We searched 13 crystals that contain oxygen for one with a maximum instantaneous d-shell moment of 4.78 μB (within 0.20 μB). Candidates were calculated one after another with PBEsol+DMFT in w2dynamics 1.1.5 on the bands of Quantum ESPRESSO 7.5. The structures used here had been relaxed beforehand with r2SCAN. The calculations assume a paramagnet at 600 K.

The table below lists the maximum lasting d-shell moment of each candidate, taken from earlier calculations.

```
candidate,structure,max. lasting moment of a d shell (μB)
CaNbO3,R-3c,0.219
SrNiO3,P6_3/mmc,0.043
NiAuO2,R-3m,1.610
Lu2WMoO8,Immm,1.821
Ca2Ni2O5,P4/mmm,0.511
Ba2TaFeO6,Fm-3m,4.717
PdRhO2,R-3m,0.085
K2ZrRuO6,Fm-3m,1.090
MnAlCdAgO4,I-4,4.811
MgCu3O4,Pm-3m,0.920
SrPdS2O,Cmcm,0.161
Ti4CO,I4_1md,0.103
Ti3NO2,P-3m1,0.418
```

For crystals that contain oxygen, earlier results indicated that the maximum instantaneous d-shell moment is mostly larger where the maximum lasting d-shell moment is larger. The choice was guided by this. First calculated was Ca2Ni2O5, with a maximum instantaneous d-shell moment of 1.34 μB. The value was below the target. We moved to a larger maximum lasting d-shell moment and took Ba2TaFeO6 (4.717 μB), which gave 4.74 μB. This crystal met 4.78 μB, which ended the search after two runs.